### Finding the biaxial strain in the (010) plane that gives ZrTiO4 (Pmn2_1) a wanted density

The task: find the biaxial strain in the (010) plane at which ZrTiO4 (Pmn2_1) has a density of 2.94 g/cm³, to within 0.01 g/cm³. Each run is a rigid-ion Morse calculation in LAMMPS. The choice is limited to -1.6, -0.8, 0, +0.8 and +1.6 %, the only settings at which runs can be made.

The search begins at 0 %, which gives 2.91 g/cm³.

The current value is too low. Since stretching a crystal usually lowers its density, we choose -0.8 %, and the result is 2.94 g/cm³.

This meets the target within the tolerance, and the search ends.